Calculations with rev-vdW-DF2 in VASP 6.6.1 were used to find the strain along [111] under uniaxial stress at which the transverse strain of TaC (rock salt) is -0.58 %, within 0.06 %. Only -2, -1, +1 and +2 % can be run, and nothing in between.

Starting at +1 % gives -0.29 %. The last value is too high, and a crystal that is stretched in one direction usually shrinks across it. The next setting is therefore +2 %, with a result of -0.56 %. That is close enough to -0.58 % to be within the tolerance, so no further runs are needed.